Find the biaxial strain in the (100) plane for which the strain normal to the plane of Si2SnO6 (C2/c) equals −0.7 %, within 0.1 %. The calculations use SevenNet-0 and run in SevenNet 0.13.0. A calculation is possible at -1, -0.5, +0.5 and +1 %, but at no other setting.

Start with −0.5 %. The calculation returns 0.3 %.

We have a value that is too high. It is known that a crystal that is stretched in a plane usually gets thinner across it. This points to +1 % as the next setting. That run gives −0.7 %.

The target of −0.7 % is reached within the tolerance. The search ends after two runs.